Calculations with SIESTA, using PBEsol, are performed candidate by candidate in order to find which of 11 crystals with the half-Heusler structure has a maximum zone-centre phonon frequency without LO shift of 397 cm⁻¹, within 8 cm⁻¹.

For each candidate, the mean atomic mass is available beforehand, as shown below.

| candidate | mean atomic mass (u) |
|---|---|
| NbFeSb | 90 |
| LiAgTe | 81 |
| ZrAlAu | 105 |
| MoSO | 48 |
| LiMgSb | 51 |
| NiPdSi | 64 |
| CoPdSi | 64 |
| TaFeSb | 120 |
| InCuAu | 125 |
| LiAgSe | 65 |
| LiAgS | 49 |

In earlier results for crystals with the half-Heusler structure, the mean atomic masses and maximum zone-centre phonon frequencies without LO shift have mostly moved in opposite directions, a higher mean atomic mass usually meaning a lower maximum zone-centre phonon frequency without LO shift. The selection follows this pattern.

The first candidate is LiAgTe, whose maximum zone-centre phonon frequency without LO shift comes out at 206 cm⁻¹.

Being too low, the result points towards a lower mean atomic mass. The choice falls on MoSO (48 u), which gives 402 cm⁻¹.

The result agrees with the target of 397 cm⁻¹ to within the tolerance, so this crystal is the one required.